The task is to find the strain along [11-20] under uniaxial stress at which MgIBr (P3m1) has a volume per atom of 28.74 Å³, within 0.02 Å³, using LDA calculations in GPAW. Runs are possible at -1.6, -0.8, 0, +0.8 and +1.6 %, and at no other settings.

Starting at 0 %, the calculation gives 28.51 Å³. It is well established that stretching a crystal usually gives it more volume. Given that the current value is too low, +0.8 % is the natural next choice, and it yields 28.62 Å³. Drawing a straight line through the last two results points to roughly +1.67 %. The closest setting on offer, +1.6 %, yields 28.73 Å³. With that, the target of 28.74 Å³ is met within the tolerance after three runs.